### YSc2InN4 (I4/mmm): the strain along [110] under uniaxial stress required for a prescribed density

To determine at which strain along [110] under uniaxial stress the density of YSc2InN4 (I4/mmm) comes to 5.73 g/cm³ (within 0.01 g/cm³), we performed a series of PBE calculations with Quantum ESPRESSO 7.5. Runs can be carried out only at -4.5, -3, -1.5 and 0 %, with no intermediate settings.

The search starts at 0 % with a result of 5.68 g/cm³. So far the value is too low. It is known that stretching a crystal usually lowers its density, and the search therefore continues with -1.5 %, for which we obtain 5.73 g/cm³. The run at -1.5 % gives 5.73 g/cm³ and thus meets the target, which completes the search after two runs.